**Screening crystals that contain barium for a wanted formation energy**

Using WC in SIESTA 5.4.2, we calculate the formation energy of 10 crystals that contain barium one by one until one comes within 0.08 eV/atom of -1.26 eV/atom. For each candidate, the volume per atom is already known from earlier calculations:

```
candidate     structure  volume per atom (Å³)
Ba2SrHfTi2O9       P3m1                 12.91
Ba2SO              Pmma                 25.40
BaAu2O2        I4_1/amd                 18.65
BaC2             I4/mmm                 22.28
Ba2LaAsO6         Fm-3m                 14.90
Ba2ZrPbO6        P4/mmm                 15.33
BaPbBr6            R-3m                 33.60
Ba2MnCoO5        P4/mmm                 13.25
BaNaRePbO6        F-43m                 13.85
BaAu2Se2         I4/mmm                 24.05
```

To choose among the candidates, we lean on earlier results for crystals that contain barium. In those, a larger volume per atom mostly came with a higher formation energy.

First up is BaAu2Se2, with a formation energy of -0.74 eV/atom. To bring the value down, we choose a crystal with a smaller volume per atom, namely BaC2 (22.28 Å³). The result is 0.13 eV/atom. The result for BaC2 went the wrong way, so the volume per atom alone does not decide it. We continue with the search. To bring the value down, we choose a crystal with a smaller volume per atom, namely BaNaRePbO6 (13.85 Å³). The result is -2.00 eV/atom. A straight line through the last two results puts the target at a volume per atom of about 16.78 Å³. Of the candidates left, Ba2ZrPbO6 comes nearest (15.33 Å³), and it gives -2.67 eV/atom. Ba2ZrPbO6 does not follow the rule of thumb: its result moved away from the target. So the volume per atom is not everything, and we continue. Since that falls short, we go for a larger volume per atom. BaAu2O2, with a volume per atom of 18.65 Å³, gives -1.19 eV/atom. The result falls inside the tolerance, so this crystal is the one we were after.